### Tuning the transverse speed of sound of HfZn3Ga3 (R-3m) by share of Ga replaced by Al

To find the share of Ga replaced by Al giving HfZn3Ga3 (R-3m) a transverse speed of sound of 2.680 km/s (tolerance 0.020 km/s), a series of PBEsol calculations was run in the unnamed plane-wave code. Settings other than 0, 33.3, 66.7 and 100 % cannot be run.

Run 1 at 66.7 % gives 2.807 km/s. The result exceeds the target. A second run at 100 %, needed to establish the direction, yields 2.979 km/s.

A straight line through the last two runs reaches the target at about 42 %. The nearest available setting is 33.3 %, which gives 2.675 km/s. Result: 33.3 %, with 2.675 km/s. The target of 2.680 km/s is met after three runs.